This section looks for one among 11 crystals that contain nitrogen with a band gap of 3.514 eV, within 0.100 eV. Candidates are calculated one at a time with LDA in SIESTA. Before these calculations, the structures were relaxed with PBEsol. The following table gives the mean atomic mass of every candidate. This property is known in advance.

```
candidate	mean atomic mass (u)
AlB2N3 (Cmc2_1)	15.10
Al2GaIn2N5 (Imm2)	42.34
GaAl3N4 (P3m1)	25.84
GaB3As2N2 (R3m)	35.00
Si5CN8 (I-4)	18.89
Al2InN3 (I-4m2)	35.13
HfSi2N4 (R3m)	41.53
SiGe5N8 (R-3m)	35.95
Si3Ge3N8 (Imm2)	29.59
HfTaNb2N4 (P3m1)	75.16
AlGaIn2N4 (Cm)	47.80
```

The choice is guided by earlier results. For crystals that contain nitrogen, those with a higher mean atomic mass mostly show a smaller band gap.

The first candidate is Al2GaIn2N5. Its band gap comes out as 1.194 eV. Since this is too low, AlB2N3 is chosen next. Its mean atomic mass, 15.10 u, is lower. It gives 4.812 eV. A linear estimate from the last two results places the target near a mean atomic mass of 24.87 u. The closest remaining candidate is GaAl3N4 (25.84 u). It gives 3.542 eV. This crystal fits. Three runs were made in all.